The aim here is to find the biaxial strain in the (0001) plane for which AlInO3 (R32) has a mean nearest-neighbour distance of 1.9562 Å, within 0.0020 Å, using PET-MAD-S 1.6 calculations in UPET 0.3.1. Runs are limited to -4.5, -3, -1.5 and 0 %, and no intermediate settings are available.

Starting at 0 %, we obtain 1.9703 Å. Physically, stretching a crystal usually moves its atoms apart. As the value so far is too high, the next run was made with −3 %, which yields 1.9447 Å. A linear estimate from the last two results places the target near −1.7 %. We therefore run at −1.5 %, the closest available setting, and obtain 1.9568 Å. At −1.5 % we obtain 1.9568 Å, which meets the target. In total, three runs were needed.